## Required pressure for a given density of Ag (fcc)

The question is at which pressure the density of Ag (fcc) reaches 11.924 g/cm³, within 0.060 g/cm³. I answer it with PBE+D3(BJ) calculations in VASP 6.6.1. Only the following settings can be run: 0, 5, 10, 15 and 20 GPa.

My first setting was 0 GPa, which gives 10.623 g/cm³. Status: the value is too low. From physics, pressure raises the density. I therefore ran 5 GPa next, which returned 11.056 g/cm³.

A straight line through the last two runs reaches the target at about 15.0 GPa. The nearest available setting is 15 GPa, which gives 11.750 g/cm³. The direction was right, but the step was too short. The next run is at 20 GPa, with 12.042 g/cm³. No setting meets the target. The target of 11.924 g/cm³ lies between the results for 15 GPa and 20 GPa, which are neighbours, but neither is within tolerance. The closest is 20 GPa with 12.042 g/cm³. A straight line between the two results reaches 11.924 g/cm³ at about 18.0 GPa.